**On the strain along [001] under uniaxial stress required for a chosen band gap in MgZnO2 (P4mm)**

At which strain along [001] under uniaxial stress does the band gap of MgZnO2 (P4mm) come to 3.67 eV, within 0.01 eV? This question is addressed by HSE06@PBE calculations performed with GPAW. The geometries used here were obtained from earlier relaxations with PBEsol. The search is restricted to the discrete settings -1.5, -0.75, 0, +0.75 and +1.5 %.

A first run is performed at 0 % and gives 3.79 eV. The value is too high. Since one run alone does not show which way to proceed, a further run is made at +0.75 %, which yields 3.73 eV.

A linear estimate based on the last two runs places the target near +1.50 %. The closest setting available is +1.5 %, which yields 3.67 eV. Agreement with 3.67 eV is thus achieved within the tolerance, concluding the search after three runs.

A chronological summary of all runs discussed above is provided in the table that follows.

```
strain (%)  band gap (eV)
0                    3.79
0.75                 3.73
1.5                  3.67
```